Sought: one of 11 crystals of three elements with a transverse speed of sound of 2.157 km/s, within 0.090 km/s. Candidates are calculated one at a time with PBE in Quantum ESPRESSO 7.5. Earlier calculations give the mean nearest-neighbour distance for each candidate, as follows.

| candidate | mean nearest-neighbour distance (Å) |
|---|---|
| Sc3InB (Pm-3m) | 2.539 |
| KNiF3 (cubic perovskite) | 2.203 |
| CaMg3O4 (Pm-3m) | 2.223 |
| ScInN2 (P-4m2) | 2.131 |
| LiZnAs (half-Heusler) | 2.583 |
| ScGaO3 (R32) | 2.012 |
| La3InC (Pm-3m) | 2.841 |
| Rb8SeS3 (Pm-3m) | 3.412 |
| Zn3CdSe4 (P-43m) | 2.515 |
| ZnGa2O4 (spinel) | 2.004 |
| Al2PN (R3m) | 2.060 |

For crystals of three elements, earlier results link a larger mean nearest-neighbour distance to a lower transverse speed of sound in most cases. The choice follows this rule.

First candidate: ScInN2. Its transverse speed of sound comes out as 2.963 km/s.

The value lies above the target, so Zn3CdSe4 is chosen for its larger mean nearest-neighbour distance, 2.515 Å. It yields 2.109 km/s.

That is close enough to the target, and this crystal is the one looked for.